## The thickness of a film with (11-20) faces at which MgZnSeS (P3m1) reaches a given mean nearest-neighbour distance

We seek the thickness of a film with (11-20) faces at which MgZnSeS (P3m1) has a mean nearest-neighbour distance of 2.3438 Å, to within 0.0040 Å, and determine it with MACE-MPA-0 calculations in MACE 0.3.16. Calculations are available only at the following settings: 4, 8.1, 12.1 and 16.1 Å.

Starting at 16.1 Å, we find 2.4154 Å. A value that is too high at the very edge of the range leaves only one side to search. Of the settings on that side, 8.1 Å comes next. It gives 2.3849 Å. This is closer, but not yet close enough. Going further in the same direction, to 4 Å, we obtain 2.3437 Å. This lies within the tolerance of the target, so the search ends after three runs.